Setting the pressure so that InAs (zinc blende) has the required density

We seek the pressure at which InAs (zinc blende) has a density of 5.86 g/cm³ (tolerance 0.02 g/cm³). The density is calculated with SCAN, using VASP. Restrict the search to 0, 1.5, 3 and 4.5 GPa, since these are the only settings at which runs can be carried out.

We start at 0 GPa and obtain 5.58 g/cm³.
At present the value is too low. It is known that pressure raises the density, so the search moves to 1.5 GPa. This gives 5.72 g/cm³.
A linear estimate from the last two runs puts the target near 3.0 GPa. We take the closest setting, 3 GPa, and obtain 5.85 g/cm³.
This falls within the tolerance, which ends the search.